The question is which of 13 crystals of space group Pmc2_1 that contain oxygen has a bulk modulus of 156 GPa, within 3 GPa. The bulk modulus is calculated with MACE-MPA-0 in MACE, for one candidate at a time.

The following table collects known values. It lists the formation energy of each candidate, as found in earlier calculations.

| candidate | formation energy (eV/atom) |
|---|---|
| MgZnSnO4 | −2.0108 |
| ScNbO4 | −3.1103 |
| TiSiO4 | −3.0512 |
| YNbO4 | −3.1076 |
| InAgSnO4 | −1.2788 |
| SrSc2HfO6 | −3.4945 |
| BaSc2ZrO6 | −3.3873 |
| BaSc2HfO6 | −3.4269 |
| SrSc2ZrO6 | −3.4507 |
| SrSc2NbO6 | −3.1459 |
| ZrGeO4 | −2.5108 |
| Zn2AgBiO4 | −0.9649 |
| AlCdNO | −1.3564 |

For crystals of space group Pmc2_1 that contain oxygen, a higher formation energy mostly goes with a lower bulk modulus. The search uses this as a guide.

The first calculation is for BaSc2ZrO6. Its bulk modulus is 149 GPa.

This is too low. So the next candidate should have a lower formation energy. It is SrSc2HfO6, with a formation energy of −3.4945 eV/atom. It gives 156 GPa.

This crystal is the one sought. The search took two runs.